We want the band gap of Tl3AsS3 (R3m) to be 1.22 eV, within 0.02 eV. The question is which share of As replaced by Sb gives this. Calculations with PBE in VASP answer it. Calculations are available only at 0, 33.3, 66.7 and 100 %.

The first run is at 100 %. It gives 1.58 eV. Since the first run sits at the end of the range and gives a value that is too high, only one direction is open. We try 33.3 %. This gives 1.36 eV.

The last step went the right way, but not far enough. So the next run is at 0 %, further on. It gives 1.22 eV. This is within the tolerance, so the search ends.